Using PBEsol in the unnamed plane-wave code, we look for the biaxial strain in the (010) plane at which WMo3N4 (P2/m) has a density of 11.34 g/cm³, give or take 0.03 g/cm³. Runs are limited to -1.2, 0, +1.2 and +2.4 %, and no other setting can be chosen.

Our first setting is +2.4 %. The result is 10.82 g/cm³. The next run uses +1.2 %. It was chosen because the value so far is too low and because stretching a crystal usually lowers its density. The result is 10.99 g/cm³. Drawing a straight line through the last two results, we expect the target near −1.3 %. We run the closest available setting, −1.2 %, and get 11.32 g/cm³. With that, the target is reached within the tolerance and the workflow stops.